Calculations with PET-OMat-S in UPET are used to find the pressure at which Ti2AlC (P6_3/mmc) has a density of 4.15 g/cm³, to within 0.02 g/cm³. The choice is limited to 0, 3, 6, 9 and 12 GPa, because runs were possible only at these settings.

We start at 0 GPa, which gives 3.99 g/cm³. Up to this point the value was too low. It is known that pressure raises the density, so the search moved to 6 GPa and obtained 4.16 g/cm³.

The result lies close enough to 4.15 g/cm³ to count as a match, and the search stopped here. By interpolation between the runs, exactly 4.15 g/cm³ corresponds to about 5.65 GPa.